**Adjusting the strain along [010] under uniaxial stress to set the volume per atom of W3MoSi6Ge2 (Pm)**

For W3MoSi6Ge2 (Pm), the aim was to find the strain along [010] under uniaxial stress at which the volume per atom came to 14.04 Å³, to within 0.02 Å³. This was done by calculations with r2SCAN, using VASP. Calculations could be performed at 0, +1, +2 and +3 %, and at these settings alone.

At 0 %, the first calculation yielded 13.83 Å³. So far the result had been too low. It is known that stretching a crystal usually gives it more volume. The search therefore moved to +1 %, and this gave 13.92 Å³. The last two runs, joined by a straight line, pointed to about +2.3 %. The next run was therefore made at +2 %, the nearest setting available, and gave 14.03 Å³. This lay within the tolerance of the target, and the search ended there after three runs.